Which strain along [001] under uniaxial stress gives SrTe (rock salt) a volume per atom of 38.33 Å³, within 0.06 Å³, is determined here by calculations with SevenNet-0 in SevenNet. Runs could be performed at -2.4, -1.2, 0, +1.2 and +2.4 % and at no other settings.

A first calculation at 0 % gives 38.07 Å³. Here the value was too low, and stretching a crystal usually gives it more volume. The next setting chosen on that basis was +1.2 %, giving 38.36 Å³. That result is within the tolerance, and no further runs were needed.